For Cu3N (Pm-3m), the question was which isotropic strain would bring the pressure to 13 GPa, within 1 GPa. Runs with LDA in the unnamed plane-wave code were made to settle it. The available settings were -3, -2.4, -1.8, -1.2 and -0.6 %, and no calculations were made between or beyond them.

The first run, at -1.8 %, gave 9 GPa. Given a value that was too low, and given that compressing the lattice raises the pressure, the search moved to -2.4 %. The calculation returned 13 GPa. With the result inside the tolerance around the target of 13 GPa, the search finished after two runs.